Which of 10 crystals that contain arsenic has a band gap of 0.32 eV, within 0.05 eV? We calculate the band gap for one candidate at a time. Each run uses WC in FLEUR. These calculations start from structures relaxed with r2SCAN. The table below lists the candidates with their known mean atomic mass.

| candidate | mean atomic mass (u) |
|---|---|
| Al4As3P (Amm2) | 45 |
| InAs (zinc blende) | 95 |
| Ga2SbAs (P-4m2) | 84 |
| CaCu4As2 (R-3m) | 63 |
| BAs (zinc blende) | 43 |
| AlAs (zinc blende) | 51 |
| NaAuAs (P6_3/mmc) | 98 |
| SrZn2As2 (P-3m1) | 74 |
| Al2Ga2SbAs3 (Pm) | 67 |
| ZnInAsSe (R3m) | 84 |

We know something about crystals that contain arsenic from earlier results. When their mean atomic mass rises, their band gap mostly falls. So a candidate with a higher mean atomic mass likely has a smaller band gap.

We begin with Al4As3P, which gives 1.19 eV.

Too high. We move to a higher mean atomic mass and choose SrZn2As2 (74 u). The result is 0.24 eV.

By a straight line through the last two results, we need a mean atomic mass of about 72 u. Al2Ga2SbAs3 has 67 u, the nearest value left. Its result is 0.50 eV.

The search ends here without a match. Based on the results so far and the rule that guided the search, the wanted crystal should have a mean atomic mass between 67 u and 74 u. None of the untried candidates has a mean atomic mass in that range. The closest result was that of SrZn2As2, with 0.24 eV. The search took three runs in total.